# Finding the strain along [110] under uniaxial stress that gives MnIr (P4/mmm) a target uniaxial stress

I look for the strain along [110] under uniaxial stress at which the uniaxial stress of MnIr (P4/mmm) comes to -6.757 GPa, within 1.000 GPa, using LDA in VASP 6.6.1. Runs were possible only at -3, -1.5, +1.5 and +3 %, so the answer is limited to these settings.

I start at +1.5 %, which gives 5.973 GPa. The last result was too high. Since more stretching needs more tensile stress, the target lies toward -1.5 %, and that run gave -6.203 GPa. With this, the search is done. The result is within the tolerance, and it took two runs.